The task is to find the biaxial strain in the (001) plane that gives GeSn (zinc blende) an in-plane stress of 1.09 GPa. The result may differ from the target by 0.10 GPa. Each run uses GFN1-xTB in tblite 0.8.0. Runs can be carried out at -1.6, -0.8, +0.8 and +1.6 % and at no other settings.

We begin with a run at -1.6 %. This gives -1.15 GPa. At this point the value is too low. The relevant fact is that more stretching needs more tensile stress. This points to +0.8 % as the next setting. The run gives 0.54 GPa. By a linear estimate, the target lies at about +1.58 %. We take the nearest available setting, +1.6 %. The result is 1.08 GPa. This is within the tolerance of the target. The search stops here.